The aim is to find the biaxial strain in the (100) plane that brings the effective electron mass of LaTa2AlO8 (C2) to 1.15 mₑ with a tolerance of 0.01 mₑ. Calculations are carried out at the PBE level in GPAW. No settings other than -1, 0, +1 and +2 % were included in the calculations.

At 0 %, the first run returns 0.95 mₑ. This falls short of the target, and a single run does not indicate the direction of change, so a second run is performed at +1 %, giving 1.04 mₑ.

A linear estimate based on the last two runs places the target near +2.2 %. The closest setting available is +2 %, which yields 1.15 mₑ. Agreement with 1.15 mₑ is thus achieved within the tolerance, concluding the search after three runs.